### Finding the biaxial strain in the (001) plane that gives MnFe3Co2Ni2 (Fmmm) the wanted volume per atom

The aim is to locate the biaxial strain in the (001) plane for which MnFe3Co2Ni2 (Fmmm) has a volume per atom of 11.879 Å³, accurate to 0.020 Å³, and UPET calculations at the PET-OMat-S level serve this purpose. Calculations are available only at -1, 0, +1 and +2 %, so the answer has to be drawn from these settings.

The first run, at 0 %, gives 11.630 Å³. The result so far was too low, and since stretching a crystal usually gives it more volume, the next run used +2 %, which gave 11.878 Å³. Since this meets the target of 11.879 Å³ within the tolerance, the search ended here, having required two runs in all.